Target mean nearest-neighbour distance in crystals that contain ruthenium

Candidates: 11 crystals that contain ruthenium. Target mean nearest-neighbour distance 2.409 Å ± 0.020 Å. One calculation per candidate, PBE, CP2K 2026.2.

Listed below: candidates and mean atomic mass (known beforehand).

| candidate | mean atomic mass (u) |
|---|---|
| Ta2Al3Ru3 (Pmmm) | 93.26 |
| Nb3Ru2C2N3 (Amm2) | 54.69 |
| RuWSi (P-62m) | 104.33 |
| FeRu2Sn (Heusler) | 94.17 |
| Sr6ZnRu2O12 (C2/m) | 46.92 |
| NbRuMo2 (Heusler) | 96.47 |
| Ir3Ru2Si10 (I4/mmm) | 70.64 |
| CoNiRu6Si4 (Pm) | 69.70 |
| HfRuSb (half-Heusler) | 133.77 |
| CrRu2Si (Heusler) | 70.56 |
| CoPdRu2Si8 (R3m) | 49.35 |

Among crystals that contain ruthenium, those with a higher mean atomic mass have mostly had a larger mean nearest-neighbour distance in earlier results, so the search uses mean atomic mass as a guide.

First candidate: Sr6ZnRu2O12. Mean nearest-neighbour distance: 2.125 Å.

To bring the result up, Ir3Ru2Si10 is calculated next, with a higher mean atomic mass of 70.64 u. It gives 2.472 Å.

A line through the last two points gives mean atomic mass near 66.33 u. CoNiRu6Si4, at 69.70 u, is nearest. Result 2.410 Å.

This crystal fits. No further candidates checked.